The goal is a lattice parameter a of 5.610 Å, within 0.006 Å, for Sr2HfTiO6 (P4/mmm), and the setting we vary is the pressure. All runs use PBEsol in Quantum ESPRESSO. Only the settings 0, 3, 6 and 12 GPa are available for runs, so the search is limited to these.

The search begins at 12 GPa, where the value is 5.534 Å.

Our current value is too low. Physics points the way here: pressure usually shortens the lattice parameters. Following that, we moved to 3 GPa and obtained 5.613 Å.

This lies within the tolerance of the target, so the search ends here, after two runs.